One of 14 crystals of four elements is to be identified whose effective electron mass comes to 1.166 mₑ, within 0.040 mₑ. The candidates are calculated in turn with optB86b-vdW in VASP. Before these calculations, the structures were relaxed with PBEsol. The following table lists the candidates together with their minimum direct gap, taken from earlier calculations.

```
candidate	structure	minimum direct gap (eV)
LaScAl2O6	I-42m	3.116
TaNbAg2O6	R3	1.761
YScAlN3	I4mm	0.508
AlGa2In3P6	P31m	0.997
Zn2Cd2Te3Se	C2	0.784
SiGeSeS3	P1	2.135
K3NaTe2O6	P-3	3.865
BaSrZr2O6	Amm2	3.580
Sr2ZrGeO6	Amm2	2.801
KLaSn2O6	P4/mmm	2.198
Ba2GeSnF12	C2/m	5.356
CdPbSeS	R3m	0.906
ZrGePb2O6	Amm2	2.508
LaYAl2O6	I-42m	3.710
```

Within crystals of four elements, those with a larger minimum direct gap have in earlier results mostly shown a larger effective electron mass. The next candidate is chosen with this in mind. The first candidate is CdPbSeS, whose effective electron mass comes out as 0.211 mₑ. Since the value is too low, the search moves to a larger minimum direct gap and takes K3NaTe2O6 (3.865 eV), which yields 1.194 mₑ. The crystal sought has thereby been found, after two runs in total.